# Screening sheets that contain tin for a target value of minimum direct gap

Which of 11 sheets that contain tin has a minimum direct gap of 0.909 eV, within 0.090 eV? Calculations with PBE+D3 in CP2K answer this, one candidate at a time.

For each of the candidates, the mean nearest-neighbour distance has been determined in previous calculations. The values are as follows.

| candidate | form | mean nearest-neighbour distance (Å) |
|---|---|---|
| ZnSnBr6 | 3 layers | 2.6473 |
| SnSe2 | 3 layers | 2.7559 |
| CdSnO2 | single layer | 2.2364 |
| BaSnF4 | single layer | 2.3705 |
| SnS2 | single layer | 2.6118 |
| ZnSnO2 | single layer | 2.0872 |
| Sn2Se3S | 3 layers | 2.6977 |
| SnO | 4 layers | 2.2693 |
| ZnSn2O3 | 2 layers | 2.1130 |
| ZnSn3O4 | 2 layers | 2.1331 |
| SnSeS | 3 layers | 2.6666 |

Earlier results for sheets that contain tin show that those with a larger mean nearest-neighbour distance mostly have a smaller minimum direct gap. This guides the choice among the candidates. Taking ZnSnBr6 as the first candidate, we obtain a minimum direct gap of 1.697 eV. The value is above the target, and the next candidate is therefore SnSe2, whose mean nearest-neighbour distance of 2.7559 Å is larger. Its result is 0.932 eV. With this value inside the tolerance, the crystal in question has been found.